Among 11 crystals that contain antimony, one is sought whose band gap equals 3.796 eV to within 0.040 eV. Calculations with PBE in GPAW are made for a single candidate at a time. Prior to these calculations, all structures had been relaxed using PBEsol. Each candidate's mean atomic mass is known beforehand and is given in the table below.

```
candidate	structure	mean atomic mass (u)
Pb3SbP	P2	154.9
CoSbS	P2_13	70.9
Ga3SbAsP	Cm	72.8
Co2SbAsS2	P2_1	63.1
Li7SbO6	R3	19.0
Al2GaInSb4	P1	90.7
CoCuSbAs	P3m1	79.8
NaMgSb	P4/nmm	56.4
AlSb	I-4m2	74.4
Sn2Sb2Te5	P1	124.3
InSb	rock salt	118.3
```

Previous results show a tendency, within crystals that contain antimony, for a higher mean atomic mass to go with a smaller band gap. This informs the order in which candidates are examined.

Starting with InSb gives a band gap of 0.000 eV. The result lies below the target. The next choice, NaMgSb, has a lower mean atomic mass of 56.4 u and gives 1.053 eV. This is too low, so a crystal with a lower mean atomic mass comes next: Li7SbO6, whose mean atomic mass is 19.0 u. It gives 3.810 eV. This is the crystal that was sought, and the search ends here.